Required thickness of a film with (100) faces for a target electron affinity in YSc2InN4 (I4/mmm)

This memo tracks a search on YSc2InN4 (I4/mmm). The thickness of a film with (100) faces is varied until the electron affinity is 2.388 eV within 0.008 eV. All runs use r2SCAN in VASP 6.6.1. Runs are possible at 4.6, 7, 9.3 and 11.6 Å only.

Run 1 at 9.3 Å gives 2.408 eV. That is too high. One run does not show which way to go, so a second run is made at 4.6 Å. It gives 2.078 eV. Bracket: 4.6 Å to 9.3 Å. Next setting inside the bracket: 7 Å. Result: 2.388 eV. The target was 2.388 eV. This result is within the tolerance, so the search stops.